**Looking through films that contain selenium for the required electron affinity**

My aim is a crystal among 17 films that contain selenium with an electron affinity of 3.184 eV, give or take 0.070 eV. I run LDA calculations in VASP for one candidate after another. The starting point was a set of structures relaxed earlier with r2SCAN. Here are the known values of the band gap for the candidates, taken from earlier calculations.

\begin{tabular}{lrrr}
\hline
candidate & crystal structure & film & band gap (eV) \\
\hline
Cd3SeS2(010) & Imm2 & 12.6 Å & 1.104 \\
Zn2CdSe3(11-20) & P3m1 & 8.2 Å & 1.522 \\
Cd3Te2Se(010) & Imm2 & 20.2 Å & 0.722 \\
Cd5Te4Se(100) & I-4m2 & 9.1 Å & 1.181 \\
Pb3Se2S(001) & Immm & 12.8 Å & 0.851 \\
ZnHgSe2(11-20) & P3m1 & 8.3 Å & 1.140 \\
SnSeS(110) & Imma & 10.6 Å & 0.487 \\
BeSe(110) & zinc blende & 3.7 Å & 3.365 \\
InAgSe2(110) & I-42d & 4.3 Å & 1.794 \\
BeCdHgSe3(11-20) & P3m1 & 8.1 Å & 1.248 \\
ThSeO(100) & P4/nmm & 10.0 Å & 1.365 \\
Ge2TeSe(010) & Cm & 6.1 Å & 0.764 \\
CuGeAsSe(11-20) & R3m & 7.9 Å & 0.272 \\
ZnPbSeS(10-10) & P6\_3mc & 10.2 Å & 1.122 \\
ZnCu2GeSe2S2(110) & Pmn2\_1 & 10.0 Å & 0.945 \\
Zn3Se2S(100) & Cmc2\_1 & 17.6 Å & 1.731 \\
Cd2TeSe(110) & Pmn2\_1 & 8.0 Å & 0.907 \\
\hline
\end{tabular}

For films that contain selenium, the electron affinity is mostly smaller where the band gap is larger, according to earlier results. This guided my choice. Starting with Zn2CdSe3(11-20), I get 4.395 eV for the electron affinity. The value is above the target. I therefore chose InAgSe2(110), with its larger band gap of 1.794 eV, and got 4.311 eV. Above target, so the next candidate is BeSe(110), with a larger band gap of 3.365 eV. It gives 3.177 eV. I therefore ended the search here, since this is the crystal I set out to find.